# Finding the pressure that gives AlB2N3 (C2/m) a chosen band gap

Which pressure gives AlB2N3 (C2/m) a band gap of 2.830 eV, within 0.010 eV? Calculations with LDA, carried out in GPAW 26.7.0, settle this. The atomic positions and cell shapes had been optimised with r2SCAN+rVV10 in advance. Runs can be carried out at 0, 0.5, 1 and 1.5 GPa, and at no other setting.

A first run at 0 GPa gives 2.865 eV. The first run used an extreme setting, and its value was too high. Only settings on one side therefore remain. The next run uses 1 GPa. It gives 2.727 eV. The target lies between the results at 0 GPa and 1 GPa. The next run is therefore at 0.5 GPa, between the two. It gives 2.792 eV. A linear interpolation between the results for 0 GPa and 0.5 GPa reaches the target of 2.830 eV at about 0.24 GPa. That point lies between two available settings. Neither of them meets the tolerance. The closest result is 2.865 eV, for 0 GPa.